**The biaxial strain in the (110) plane required for a chosen maximum zone-centre phonon frequency without LO shift in GaN (zinc blende)**

Our task is to locate the biaxial strain in the (110) plane that brings the maximum zone-centre phonon frequency without LO shift of GaN (zinc blende) to 509 cm⁻¹, within 2 cm⁻¹, by means of PBE calculations in CP2K. The admissible settings for a run are -2.4, -1.2, 0, +1.2 and +2.4 %. No other values can be treated.

Starting at 0 %, we obtain 517 cm⁻¹. Because the value is too high and its dependence on the setting is not yet known, a second run follows at +2.4 %. It gives 503 cm⁻¹. A straight line through the last two runs reaches the target at about +1.4 %. The nearest available setting is +1.2 %, which gives 510 cm⁻¹. The result therefore meets the target within the tolerance. In total, three runs were needed.

For reference, the table below lists every run described above, in the order in which it was made.

```
strain (%)  max. phonon at Γ, no LO shift (cm⁻¹)
0                                            517
2.4                                          503
1.2                                          510
```